Which of these 12 tin-doped crystals has a substitution energy of 2.6 eV, within 0.2 eV? We find out by calculating one candidate after another with PBEsol in Quantum ESPRESSO 7.5. From earlier calculations, the distance to the site's neighbours of each candidate is already known:

| candidate | crystal structure | defect | mean distance to neighbours (Å) |
|---|---|---|---|
| AlGa2N3 | I-4m2 | Sn-doped, cell of 30 atoms | 2.097 |
| RuBiO3 | R3c | Sn-doped, cell of 30 atoms | 2.293 |
| Sc2AlInN4 | Pmm2 | Sn-doped, cell of 32 atoms | 2.237 |
| Al2InAs3 | P3m1 | Sn-doped, −1% biaxial strain in the (0001) plane, cell of 24 atoms | 2.642 |
| Ti3Sb | Pm-3n | Sn-doped, cell of 32 atoms | 2.899 |
| Zr2N | P4_2/mnm | Sn-doped, cell of 24 atoms | 2.505 |
| Ga2InN3 | P6_3mc | Sn-doped, cell of 36 atoms | 2.118 |
| Al4CuPt | R-3m | Sn-doped, cell of 24 atoms | 2.814 |
| ScN | rock salt | Sn-doped, cell of 32 atoms | 2.238 |
| GaN | wurtzite | Sn-doped, cell of 36 atoms | 2.086 |
| MgAl2C2 | P-3m1 | Sn-doped, cell of 30 atoms | 2.209 |
| WSi2 | I4/mmm | Sn-doped, cell of 27 atoms | 2.695 |

Earlier results on tin-doped crystals link the two properties. Where the distance to the site's neighbours is larger, the substitution energy is mostly lower, and this guides which candidate to try.

We start with Sn-doped Ti3Sb, which gives 0.3 eV.

Below target. Next is Sn-doped Zr2N, with a smaller distance to the site's neighbours of 2.505 Å. Result: 2.7 eV.

This is the crystal that was sought, with a value matching 2.6 eV.